We search for the biaxial strain in the (010) plane at which the mean nearest-neighbour distance of ScInCu2O4 (C2/m) equals 1.8495 Å within 0.0040 Å, using LDA in CP2K 2026.2. Runs can only be done at -4.5, -3, -1.5 and 0 %. Nothing in between is available.

Starting at 0 %, the calculation returns 1.8903 Å. So far the result is too high. It is known that stretching a crystal usually moves its atoms apart. This points to -3 % as the next setting, and it gives 1.8560 Å. Right direction, but too short a step. The run at -4.5 %, further on, yields 1.8385 Å. Between the neighbouring settings -4.5 % and -3 % the result passes 1.8495 Å, yet neither lands within the tolerance. -3 % is nearer, at 1.8560 Å. By straight-line interpolation, the target would be reached at about -3.6 %.